A crystal with the target defect formation energy among point defects in crystals that contain tantalum

Which of 16 point defects in crystals that contain tantalum has a defect formation energy of 1.8 eV, within 0.2 eV? To answer this, I calculated the defect formation energy of one candidate after another with LDA in the unnamed code. The table below gives the outward shift of the neighbours of every candidate, taken from earlier calculations.

| candidate | crystal structure | defect | mean outward shift of neighbours (Å) |
|---|---|---|---|
| TaRe | Cmmm | Re-on-Ta antisite, cell of 32 atoms | -0.021 |
| Ta2W2CN3 | Cmm2 | C vacancy, cell of 31 atoms | -0.010 |
| TaNbC2 | P-6m2 | C vacancy (next to 2 Nb and 3 Ta), cell of 47 atoms | -0.016 |
| TaNbN2 | Imm2 | N vacancy, cell of 31 atoms | 0.009 |
| Ta2NbN3 | R32 | N vacancy, cell of 23 atoms | 0.011 |
| TaC | WC type | Ta vacancy, cell of 35 atoms | 0.171 |
| Hf3TaNb2N6 | P3m1 | Hf vacancy (site 3 of 3), cell of 47 atoms | 0.056 |
| K2TaNbO6 | P4/mmm | O vacancy (next to 2 Nb), cell of 29 atoms | 0.166 |
| TiTaAl2 | C2/m | Ti vacancy (next to 8 Al, 2 Ta and 2 Ti), cell of 35 atoms | -0.018 |
| TaNbTe2S2 | P-6m2 | Nb vacancy, cell of 23 atoms | -0.034 |
| Ta4GeC3 | P-43m | Ta vacancy, cell of 63 atoms | 0.113 |
| BaTaNb2O6 | Amm2 | O vacancy (next to 2 Nb and 2 Ta), cell of 29 atoms | 0.021 |
| TiTaNbC3 | Cm | Ta-on-Ti antisite, +0.75% biaxial strain in the (10-10) plane, cell of 24 atoms | 0.015 |
| Ta2Nb4C3 | Cm | Nb vacancy (site 4 of 4), cell of 26 atoms | 0.086 |
| HfTa2C3 | Immm | Ta vacancy, cell of 29 atoms | 0.085 |
| Ta3NbO10 | Pm | O vacancy (site 3 of 10), cell of 27 atoms | 0.009 |

In earlier results for point defects in crystals that contain tantalum, the ones whose outward shift of the neighbours is larger mostly have a defect formation energy that is higher. This trend, which I apply only within point defects in crystals that contain tantalum, guided the choice.

For the first candidate, the Ta vacancy in Ta4GeC3, the calculation gives 3.9 eV. The value is above the target. Moving to a smaller outward shift of the neighbours, I calculated the Hf vacancy in Hf3TaNb2N6, whose outward shift of the neighbours is 0.056 Å, and found 2.9 eV. A linear estimate from the last two points gives an outward shift of the neighbours of about -0.007 Å, so I chose the C vacancy in Ta2W2CN3, whose outward shift of the neighbours of -0.010 Å is the nearest among the remaining candidates. This gives 2.9 eV. Because this is too high, I picked the Nb vacancy in TaNbTe2S2 next, with a smaller outward shift of the neighbours (-0.034 Å). The calculation yields 1.9 eV. This crystal is therefore the one I was looking for.